Here we look for a crystal among 10 crystals that contain beryllium with an effective electron mass of 0.24 mₑ, within 0.02 mₑ, calculating the effective electron mass with PBEsol in VASP 6.6.1 candidate by candidate. For each candidate, the band gap is known from earlier calculations:

```
candidate           band gap (eV)
Mg3ZnBe2Cd2S8 (P2)          2.562
BeCd2Se3 (I-4m2)            1.024
LiBeAgS2 (I-4m2)            1.531
K2Be2SbAs (P-6m2)           0.459
Mg2BeCd2HgTe6 (Pm)          1.083
MgBe3O4 (Pm)                5.444
Be3B2O6 (P4_2/mnm)          7.411
Na2BeSnSe4 (I-42m)          0.296
Be2Cd3Te5 (R3m)             1.050
BeSe (wurtzite)             3.082
```

As a guide, earlier results show that crystals that contain beryllium with a larger band gap mostly have a larger effective electron mass.

Starting with LiBeAgS2, the calculation gives 0.20 mₑ. The value falls short, so the search turns to Mg3ZnBe2Cd2S8, whose band gap is larger at 2.562 eV. Its result is 0.23 mₑ. The result falls within the tolerance, so this crystal is the answer and no more candidates need checking.